Here the candidates are 12 crystals that contain cobalt, and the target is a mean nearest-neighbour distance of 2.63 Å within 0.01 Å. We compute it with PBE in GPAW for one crystal at a time.

For each candidate we already have the mean atomic mass, which is shown here.

\begin{tabular}{lrr}
\hline
candidate & structure & mean atomic mass (u) \\
\hline
Co2SiGe & C2/m & 54.65 \\
AlCoRuSn & P4mm & 76.42 \\
Al3FeCo4 & Im-3m & 46.57 \\
Fe5Co2Ni2Pd & P4/mmm & 62.09 \\
Zr3Co2WSi3 & Amm2 & 73.29 \\
CoAuSi2 & Pmn2\_1 & 78.02 \\
Mn2FeCo & P4mm & 56.16 \\
Zr3CoRuWSi3 & Pm & 77.97 \\
CoIrSi2 & P4/mmm & 76.83 \\
Co5CuAg6 & P3m1 & 83.79 \\
LaCo2Ge2 & I4/mmm & 80.41 \\
SrCoTeO2 & P4/mmm & 61.23 \\
\hline
\end{tabular}

For crystals that contain cobalt, earlier results suggest a simple rule: a higher mean atomic mass usually means a larger mean nearest-neighbour distance. We let this rule steer the search.

1. We start with Co2SiGe and obtain 2.34 Å.
2. With the value too low, the next choice is Co5CuAg6, which has a higher mean atomic mass of 83.79 u and gives 2.63 Å.

The search ends here, since this is the crystal we wanted.